**Sb2Te3 (single layer): solving for the share of Te replaced by S at a wanted ionisation energy**

Target: ionisation energy of Sb2Te3 (single layer) equal to 5.071 eV within 0.020 eV, varying share of Te replaced by S. Method PBEsol+D3(BJ), code PySCF 2.15.1. The input structures are LDA-relaxed. Only 0, 33.3, 66.7 and 100 % can be run, and nothing in between.

First run, at 100 %: 5.242 eV. Too high at the extreme setting means the remaining settings are all on one side. The next run uses 33.3 % and returns 4.934 eV. The last two runs, joined by a straight line, reach the target at roughly 63 %. At 66.7 %, the nearest possible setting, the result is 5.073 eV. This is on target: 5.073 eV at 66.7 %. Total: three runs.

All runs described above, in the order they were made:

| share replaced (%) | ionisation energy (eV) |
|---|---|
| 100 | 5.242 |
| 33.3 | 4.934 |
| 66.7 | 5.073 |